Question: which of 15 crystals of three elements reaches a maximum zone-centre phonon frequency without LO shift of 384 cm⁻¹, within 20 cm⁻¹? I compute candidates one by one using LDA in VASP.

Below, I list the known mean atomic mass of every candidate.

| candidate | mean atomic mass (u) |
|---|---|
| YTaO4 (P-4m2) | 55.6 |
| In3As2P (I-4m2) | 87.5 |
| ScInO3 (R3c) | 41.6 |
| TiNbMo2 (Heusler) | 83.2 |
| In3SbP2 (P3m1) | 88.0 |
| InAg6Sn (P4/mmm) | 110.1 |
| Al2InSb3 (I-4m2) | 89.0 |
| HfGeO4 (Cmmm) | 52.5 |
| Ga2CS (R3m) | 45.9 |
| BaTiO3 (cubic perovskite) | 46.6 |
| Li6CdCl8 (Fm-3m) | 29.2 |
| LaLuO3 (P3m1) | 72.4 |
| InB3N4 (P-43m) | 25.4 |
| Ba2I2O (Ibam) | 108.9 |
| YAlN2 (P3m1) | 36.0 |

Among crystals of three elements, a higher mean atomic mass has mostly gone with a lower maximum zone-centre phonon frequency without LO shift in earlier results. This guides which candidate I try next.

The first candidate is HfGeO4, and its maximum zone-centre phonon frequency without LO shift comes out as 821 cm⁻¹. Above the target, so the next candidate should have a higher mean atomic mass. Ba2I2O, at 108.9 u, gives 398 cm⁻¹. The result is close enough to 384 cm⁻¹. I take this crystal as the answer.